Target: a volume per atom of 10.160 Å³ for AlN (wurtzite), to within 0.030 Å³, by varying the biaxial strain in the (0001) plane. Calculations were done with PET-MAD-S 1.6+D3(BJ) in UPET. The settings open to us are limited to -2, -1, 0, +1 and +2 %.

The first run, at +2 %, gives 10.589 Å³. So far the result is too high, and stretching a crystal usually gives it more volume. That points to 0 %, which gives 10.302 Å³. Linearly, the target should lie near -1.0 %. The closest setting available is -1 %, and it gives 10.152 Å³. Close enough to 10.160 Å³, so the search is complete.